The task is to find the biaxial strain in the (100) plane that brings the band gap of Cs2Rb2BrCl3 (P4mm) to 4.571 eV, within 0.008 eV. Each run is a PBE+D4 calculation in CP2K. Only the settings -0.8, 0, +0.8 and +1.6 % are open to us.

We begin at 0 %. The result is 4.625 eV. The value lies above the target. One point does not fix the direction. So we try +1.6 % next, which gives 4.513 eV. A straight line through the last two runs reaches the target at about +0.77 %. The nearest available setting is +0.8 %. It gives 4.568 eV. This falls within the tolerance. No further runs are needed.